Which strain along [001] under uniaxial stress gives the wanted uniaxial stress for TiGa (P4/mmm)

I look for the strain along [001] under uniaxial stress that gives TiGa (P4/mmm) a uniaxial stress of 1.51 GPa, within 0.30 GPa. Method: PBE, run in GPAW. I can only run the calculation at -2.4, -1.2, +1.2 and +2.4 %.

First run, at -2.4 %: -2.63 GPa. Current result: too low. Because more stretching needs more tensile stress, the next setting is -1.2 %. It gives -1.47 GPa. From a straight line through the last two runs: about +1.9 %. Next run at +2.4 %, the closest I can use. Result: 3.00 GPa. A straight line through the last two runs reaches the target at about +1.2 %. The nearest setting available is +1.2 %, which gives 1.51 GPa. This is close enough to 1.51 GPa. The search ends after four runs.